# Screening crystals that contain selenium by band gap

Using PBEsol+D3 in GPAW 26.7.0, we work through 9 crystals that contain selenium, one at a time, in search of a band gap of 1.76 eV within 0.09 eV. For the structures, we rely on a prior relaxation with PBEsol. The table below lists the known mean atomic mass of every candidate.

```
candidate           mean atomic mass (u)
MgHgSe2 (P-4m2)                     95.7
LiGaSe2 (I-42d)                     58.7
AlAgSe2 (I-42d)                     73.2
Al2GaInSe6 (Pm)                     71.2
MgSe (zinc blende)                  51.6
Cd6Te5Se (P-3m1)                   116.0
MgCdSe2 (P3m1)                      73.7
GaAuTeSe (P4mm)                    118.3
GaAgSe2 (I-42d)                     83.9
```

Earlier results establish a rule that holds for crystals that contain selenium: as the mean atomic mass rises, the band gap mostly falls. This rule steers the search. For the first candidate, Al2GaInSe6, the calculation yields 0.77 eV. The value falls short of the target, so we move to MgSe, whose mean atomic mass of 51.6 u is lower. It gives 2.43 eV. A linear estimate from the last two results places the target near a mean atomic mass of 59.5 u. The nearest remaining candidate is LiGaSe2 (58.7 u), which yields 2.15 eV. None of the untried candidates has a mean atomic mass between 58.7 u and 71.2 u, the range in which the results so far and the search rule place the wanted crystal. The search therefore ends after three runs without finding it. The closest value belongs to LiGaSe2, at 2.15 eV.